Using VASP 6.6.1 with LDA, runs for Al2Ga3P5 (Cm) at different values of share of P replaced by As are made until the lattice parameter b comes within 0.0080 Å of 3.9500 Å. We can run at 0, 40, 60, 80 and 100 %, with nothing in between.

The search starts at 0 %, which gives 3.8303 Å. Since the opening run already used the extreme setting and fell short, the search can only move one way from here. Running 60 % next: 3.9172 Å. The target should fall at about 83 %, going by a straight line through the last two runs. 80 % is the nearest available choice and gives 3.9483 Å. Close enough to 3.9500 Å. Done after three runs.